One of 11 crystals that contain nickel is to be identified whose density comes to 13.31 g/cm³, within 0.30 g/cm³. The candidates are calculated in turn with PET-OMat-S in UPET. The mean atomic mass of each candidate is already known and is listed in the following table.

| candidate | mean atomic mass (u) |
|---|---|
| MnNi3Pt2 (P4/mmm) | 103.53 |
| Ni2PdPtSi2 (P3m1) | 79.18 |
| ZnNiO2 (R-3m) | 39.02 |
| GaCd4Ni5 (P4/m) | 81.28 |
| Ni2CN (P4/mmm) | 35.85 |
| HfFeCo3Ni3 (P4mm) | 73.40 |
| NiCu4AgBi2 (Pm) | 104.84 |
| NiCuPt (P3m1) | 105.77 |
| SrNi2As2 (P4/nmm) | 70.97 |
| TiNi2IrSi8 (Cmmm) | 48.51 |
| NiCuRu (Fmm2) | 74.44 |

Within crystals that contain nickel, those with a higher mean atomic mass have in earlier results mostly shown a higher density. The next candidate is chosen with this in mind. The first candidate is SrNi2As2, whose density comes out as 6.75 g/cm³. The value lies below the target. Choosing a higher mean atomic mass, the next candidate is NiCuPt at 105.77 u, giving 13.51 g/cm³. The crystal thus meets the target of 13.31 g/cm³, and no further candidate is examined.